### Adjustment of the mean nearest-neighbour distance of TaNb3Se6 (Pm) through the biaxial strain in the (001) plane

For TaNb3Se6 (Pm), the biaxial strain in the (001) plane is sought at which a mean nearest-neighbour distance of 2.5602 Å is obtained, with a tolerance of 0.0004 Å. All runs were carried out with PBEsol in VASP 6.6.1. The set of settings for which runs are possible is limited to -1, 0, +1 and +2 %.

A first run at 0 % gives 2.5631 Å.

It is known that stretching a crystal usually moves its atoms apart. With the value so far too high, -1 % was therefore calculated next, giving 2.5604 Å. The result therefore agrees with the target of 2.5602 Å within the tolerance, so no further runs were made. In total, two runs were required.